Among 14 films with (110) faces, the one with an electron affinity of 3.5 eV, within 0.1 eV, is sought. The electron affinity is calculated for one candidate at a time with PBE+D3(BJ) in CP2K. All calculations were performed on structures previously relaxed with PBEsol. The band gap of each candidate, known from earlier calculations, is listed in the following table.

```
candidate      crystal structure    film  band gap (eV)
GaP(110)             zinc blende  17.3 Å           1.05
AgGaS2(110)                I-42d  10.0 Å           1.74
MgSiN2(110)                I-42d   8.1 Å           2.51
Ca2ZnN2(110)              I4/mmm  10.0 Å           0.98
MgS(110)               rock salt   5.5 Å           0.50
BP(110)              zinc blende   6.4 Å           0.67
GaCuSe2(110)               I-42d   7.9 Å           1.19
GaInP2(110)               Pmn2_1  10.7 Å           1.21
Ga2InAs3(110)             Cmc2_1   4.0 Å           1.93
InN(110)             zinc blende   5.3 Å           0.65
LiZnN(110)          half-Heusler   8.6 Å           0.65
LiAgTe(110)         half-Heusler   9.2 Å           1.21
BAs(110)             zinc blende  16.9 Å           0.32
NaF(110)               rock salt   6.6 Å           4.88
```

Among films with (110) faces, earlier results indicate that the electron affinity is mostly smaller where the band gap is larger. This trend was used in selecting candidates. Starting with GaCuSe2(110), a value of 3.9 eV is obtained. Since the value is too high, the search moves to a larger band gap. For AgGaS2(110), with 1.74 eV, 4.2 eV is obtained. Against the expected tendency, AgGaS2(110) gives a value further from the target, so the band gap cannot be the sole criterion. Further calculations are performed. As the value exceeds the target, a candidate with a larger band gap is chosen, namely MgSiN2(110) (2.51 eV), which yields 2.9 eV. The straight line through the latest two results reaches the target near a band gap of 2.15 eV. Ga2InAs3(110), whose band gap of 1.93 eV is the closest of the remaining candidates, is calculated next and gives 3.5 eV. As this value lies within the tolerance of the target, the search among the crystals was concluded with this candidate.